Dependence of the strain normal to the plane of TaC (rock salt) on biaxial strain in the (001) plane

The search determines the biaxial strain in the (001) plane at which the strain normal to the plane of TaC (rock salt) reaches 0.5 % to within 0.1 %, using MACE-MPA-0 calculations in MACE 0.3.16. The runs are restricted to -1.6, -0.8, +0.8 and +1.6 %.

Run one, at +0.8 %, gives -0.4 %.

The value so far is too low. Since a crystal that is stretched in a plane usually gets thinner across it, the next run uses -1.6 %, which gives 0.9 %.

A straight line through the last two runs reaches the target at about -0.86 %, and the nearest available setting, -0.8 %, gives 0.5 %.

This meets the target within the tolerance and concludes the search.